This search varies the biaxial strain in the (0001) plane for ZrHf (WC type). The target is a density of 9.761 g/cm³, give or take 0.040 g/cm³. The calculations use PBEsol in SIESTA. The settings available for runs are -3, -1.5, 0, +1.5 and +3 %, and no others.

The first run, at 0 %, gives 10.135 g/cm³. The current value is too high. The next setting follows from physics, because stretching a crystal usually lowers its density. We choose +1.5 %. It yields 9.953 g/cm³. A linear estimate from the last two runs points to about +3.1 %. We run at +3 %, the closest setting available. The result is 9.778 g/cm³. This is within the tolerance of the target, 9.761 g/cm³. The search ends here, after three runs.